Among 10 crystals of three elements, I searched for one with a band gap within 0.2 eV of 3.5 eV, calculating the candidates one at a time with GLLB-SC in GPAW. The structures used here were relaxed beforehand with PBEsol. I already had the mean atomic mass for each candidate, as given below.

| candidate | structure | mean atomic mass (u) |
|---|---|---|
| ZnBeTe2 | P3m1 | 82 |
| SrZn2As2 | P-3m1 | 74 |
| SnSiO4 | P2_1 | 35 |
| Cs2PtCl6 | Fm-3m | 75 |
| Ga2InP3 | P3m1 | 58 |
| Zn4Te3S | P-43m | 85 |
| ZrTiO4 | P2/c | 34 |
| Li3VO4 | Pmn2_1 | 17 |
| ZrSi3O8 | Fmm2 | 25 |
| SrHfO3 | P4/mbm | 63 |

I relied on a trend seen in earlier results for crystals of three elements: where the mean atomic mass is higher, the band gap mostly falls.

I started with ZrSi3O8, which gives 9.0 eV. The result lies above the target, so the next candidate was Cs2PtCl6, with a higher mean atomic mass of 75 u. Its result is 3.6 eV. This is the crystal sought, with a value that matches 3.5 eV within the tolerance.